At which strain along [0001] under uniaxial stress does the band gap of Ge3N4 (P6_3/m) come to 4.234 eV, within 0.005 eV? Calculations with PBEsol0 in VASP answer this. The crystal structures had been relaxed with PBEsol before these calculations were run. Calculations can be run only at the following settings: -1.5, 0, +1.5 and +3 %.

The search begins at +1.5 %. The result is 4.133 eV. The value is too low, and a single run does not indicate the direction. A second run at +3 % therefore follows, and it gives 3.982 eV.

From the last two runs, a linear estimate places the target near +0.5 %. The run at 0 %, the nearest available setting, gives 4.224 eV. The value approached the target without reaching it, so the next run moves on to -1.5 %. It gives 4.249 eV. The search ends without a setting inside the tolerance. Settings -1.5 % and 0 % are neighbours, and their results bracket 4.234 eV without either falling within range. Of the two, 0 % comes closest with 4.224 eV. Interpolating linearly between them puts the target at about -0.6 %.